**Determination of the biaxial strain in the (001) plane yielding a specified strain normal to the plane for ZrTa4C5 (C2/m)**

The question is at which biaxial strain in the (001) plane the strain normal to the plane of ZrTa4C5 (C2/m) comes to 1.6 %, within 0.1 %. It was answered by calculations with PET-OMat-S using UPET 0.3.1. The settings available for the runs are limited to -2.4, -1.2, +1.2 and +2.4 %.

A first run was made at +2.4 % and gave -1.3 %. The result up to this point was too low. This, together with the fact that a crystal that is stretched in a plane usually gets thinner across it, led to +1.2 % being calculated next, and -0.7 % was obtained. A straight line through the last two runs reaches the target at about -3.4 %. The nearest available setting, -2.4 %, gave 1.5 %. The value agrees with the target of 1.6 % within the tolerance, and the search was therefore stopped after three runs.